This experiment searches 12 crystals that contain indium for a minimum direct gap of 3.875 eV, with a tolerance of 0.080 eV. The minimum direct gap of each candidate is obtained separately with r2SCAN in GPAW 26.7.0. Structural relaxation preceded these calculations and was done with PBE.

Already available for all candidates is the mean atomic mass, tabulated below.

```
candidate   structure  mean atomic mass (u)
InAu7O4          C2/m                129.80
LuGa2InO6          Cm                 52.52
Zn4GaInO7    P6_3/mmc                 42.93
GaInO3           Pnma                 46.51
AlInP2          P-4m2                 50.94
ScAlIn2N4        P3m1                 44.70
Cs2InAgBr6      Fm-3m                 96.79
Sc2AlInN4          Cm                 35.97
AlInO3           R-3c                 37.96
AlGaIn2N4        P3m1                 47.80
InB3N4          P-43m                 25.41
GaIn3N4            Pm                 58.78
```

Within crystals that contain indium, the mean atomic mass and the minimum direct gap have so far tended to move in opposite directions, those with a higher mean atomic mass mostly having a smaller minimum direct gap. This informs the selection.

1. Sc2AlInN4 is calculated first, giving a minimum direct gap of 1.962 eV.
2. Too low. Moving to a lower mean atomic mass, the search takes InB3N4, whose mean atomic mass is 25.41 u, and obtains 3.865 eV.

The crystal sought has thus been found, and the search is complete.